The biaxial strain in the (0001) plane is varied until the strain normal to the plane of CdSe (wurtzite) equals 1.5 % to within 0.1 %. Each run is a calculation with PET-MAD-S 1.6 in UPET. The set of admissible settings is restricted to -1.6, -0.8, +0.8 and +1.6 %.

Starting at +1.6 %, the value obtained is -1.4 %.

The present value is too low. As a crystal that is stretched in a plane usually gets thinner across it, the appropriate next setting is +0.8 %. The calculation at this setting gives -0.7 %.

The straight line through the two latest results crosses the target at about -1.71 %. Accordingly, the next run is made at -1.6 %, the closest available setting. It gives 1.5 %.

With 1.5 % at -1.6 %, the target is reached, and no further runs are required.

The runs described above are listed below in the order in which they were performed.

```
strain (%)  normal strain (%)
1.6                      -1.4
0.8                      -0.7
-1.6                      1.5
```